On the dependence of the maximum zone-centre phonon frequency without LO shift of GeC (P3m1) on biaxial strain in the (0001) plane

This section determines the biaxial strain in the (0001) plane at which GeC (P3m1) attains a maximum zone-centre phonon frequency without LO shift of 725.8 cm⁻¹, within 2.0 cm⁻¹, using MACE-MPA-0 calculations carried out in MACE 0.3.16. Calculations are available at -4.5, -3, -1.5 and 0 % and at no other settings.

We begin at 0 %, where the calculation yields 693.2 cm⁻¹. Since the first run sat at a limit of the range and undershot, the remaining candidates all lie on one side. Of these, −1.5 % comes next, with a result of 703.8 cm⁻¹. The linear estimate from the last two runs is about −4.6 %, and the nearest available setting, −4.5 %, yields 725.7 cm⁻¹. Here the result agrees with the target of 725.8 cm⁻¹ to within the tolerance, and the search closes after three runs.